The problem is to find which of 14 crystals that contain nickel has a linear thermal expansion coefficient at 300 K of 8.6 ×10⁻⁶/K, within 0.2 ×10⁻⁶/K. The linear thermal expansion coefficient at 300 K is calculated with PBEsol in VASP, for one candidate at a time.

Earlier calculations provide the shear modulus for every candidate. These values are collected below.

| candidate | structure | shear modulus (GPa) |
|---|---|---|
| ScInNi2 | Heusler | 58.5 |
| HfNiGe | half-Heusler | 91.0 |
| ScNiSb | half-Heusler | 72.7 |
| Mg2NiAgSb2 | P-4m2 | 38.5 |
| NiAsS | P2_13 | 68.1 |
| Ni4W | I4/m | 107.2 |
| Y3ScNi4Bi4 | P-43m | 56.0 |
| HfNi2 | cubic Laves | 90.5 |
| MgNiP | half-Heusler | 40.8 |
| LaNi2Si2 | I4/mmm | 62.8 |
| Ni8WMo | P4/m | 103.1 |
| ZrInNi2 | Heusler | 60.6 |
| YNiSb | half-Heusler | 61.9 |
| MgInNi2 | Heusler | 43.4 |

For crystals that contain nickel, earlier results indicate that the linear thermal expansion coefficient at 300 K is mostly smaller where the shear modulus is higher. The choice of candidate is guided accordingly. The search starts at YNiSb, whose calculated linear thermal expansion coefficient at 300 K is 10.6 ×10⁻⁶/K. The result exceeds the target. We therefore turn to ScNiSb, whose shear modulus is higher at 72.7 GPa, and obtain 9.8 ×10⁻⁶/K. The last two results suggest, on a straight line, a shear modulus of about 88.9 GPa. We therefore calculate HfNi2, whose shear modulus of 90.5 GPa is the closest remaining, and obtain 12.5 ×10⁻⁶/K. Contrary to the guide, the value for HfNi2 departs from the target. The shear modulus does not account for everything, and the search is continued. Since the value is too high, the next candidate should have a higher shear modulus. We choose Ni4W (107.2 GPa), which gives 8.4 ×10⁻⁶/K. The result matches the target of 8.6 ×10⁻⁶/K within the tolerance, so this is the crystal we were looking for.